### Tuning the mean nearest-neighbour distance of InCu3O2 (R-3m) through the pressure

The aim of this part of the work was to locate the pressure for which the mean nearest-neighbour distance of InCu3O2 (R-3m) equals 1.897 Å within a tolerance of 0.002 Å. The calculations were carried out with PBEsol in the unnamed plane-wave code. Since runs are possible only at 0, 2.5, 5, 7.5 and 10 GPa, the answer is restricted to these values.

The search started from 0 GPa, which gives a value of 1.936 Å. It is known that pressure usually brings the atoms closer together. As the current result was too high, this pointed to 5 GPa as the next setting, and the run there gave 1.912 Å. A straight line through the last two results reaches the target at about 8.1 GPa. The nearest available setting is 7.5 GPa, which gives 1.904 Å. Drawing a straight line through the last two points suggests that the target is reached at roughly 9.7 GPa. At the nearest available setting, 10 GPa, the calculation yields 1.897 Å. This value lies within the tolerance, so the search was complete after four runs.